The question here is at which biaxial strain in the (001) plane the density of Ba2LaNbO6 (C2/m) comes within 0.010 g/cm³ of 6.281 g/cm³. I answered it with PET-OMAD-S+D3(BJ) calculations in UPET 0.3.1. Only the settings -2, -1, 0, +1 and +2 % are open to calculation here.

I started at 0 %, which gives 6.362 g/cm³. The current value is too high. From physics, stretching a crystal usually lowers its density. The next setting is therefore +2 %, and there the value is 6.246 g/cm³.

The linear estimate from the last two runs is about +1.4 %. I used +1 %, the nearest setting available, and it gives 6.304 g/cm³. I stopped without a setting that matches. The target, 6.281 g/cm³, falls between the results at +1 % and +2 %, which are adjacent, and neither is close enough. The nearest result belongs to +1 % and is 6.304 g/cm³. Joining the two results by a straight line, I estimate that 6.281 g/cm³ would be reached at about +1.4 %.